The question here is the biaxial strain in the plane normal to [001] at which the shortest interatomic distance of W (bcc) comes to 2.740 Å, within 0.001 Å. It is answered by calculations with r2SCAN in the unnamed plane-wave code. Calculations can be done at -1.75, -0.43, 0 and +0.25 % and at no other setting.

At -1.75 %, the first run gives 2.726 Å. It is known that stretching a crystal usually moves its atoms apart. With the current value too low, the search continues at -0.43 %, which yields 2.740 Å. This agrees with 2.740 Å to within the tolerance, and the search is complete.